For MgCl2 (R-3m), the biaxial strain in the (0001) plane is varied until the minimum optical phonon frequency comes within 0.5 cm⁻¹ of 165.1 cm⁻¹, with each setting calculated in SIESTA at the PBE+D3(BJ) level. Runs are restricted to the settings -1.2, 0, +1.2 and +2.4 %.

Starting at 0 %, the first result is 161.8 cm⁻¹.

Because a single run gives no indication of how the setting should be changed to raise the value, a second run is performed at -1.2 %. The result is 164.9 cm⁻¹. This result is accepted as within the tolerance, and the search is concluded.